The task is to find the biaxial strain in the (001) plane that gives BeSe (zinc blende) a density of 4.34 g/cm³, to within 0.01 g/cm³. The runs use rSCAN in VASP. Calculations are available only at the following settings: -2.25, -1.5, -0.75 and 0 %.

A first calculation at 0 % yields 4.26 g/cm³. The value so far is too low. Since stretching a crystal usually lowers its density, the next run moves to -0.75 %, which gives 4.30 g/cm³.

The last two runs, joined by a straight line, point to about -1.50 %. The run at -1.5 %, the nearest setting, gives 4.34 g/cm³. That falls within the tolerance, which ends the search. It took three runs in total.

The following table summarises each of these runs in the order in which they were made.

```
strain (%)  density (g/cm³)
0                      4.26
-0.75                  4.30
-1.5                   4.34
```